This section looks for the pressure at which Al3B5N8 (Imm2) has a band gap of 2.338 eV. A deviation of 0.009 eV is allowed. The calculations use vdW-DF-C09 in SIESTA. The atomic positions and cells were relaxed with rev-vdW-DF2 beforehand. Results can be computed for 0, 1.5, 3 and 4.5 GPa, but not for any other setting.

The first run, at 0 GPa, gives 2.396 eV. A value above the target at the end of the range leaves only one direction open. The run with 1.5 GPa comes next and gives 2.335 eV. This is within the tolerance. The search is complete. Interpolation between the runs suggests that 2.338 eV is reached exactly at about 1.43 GPa.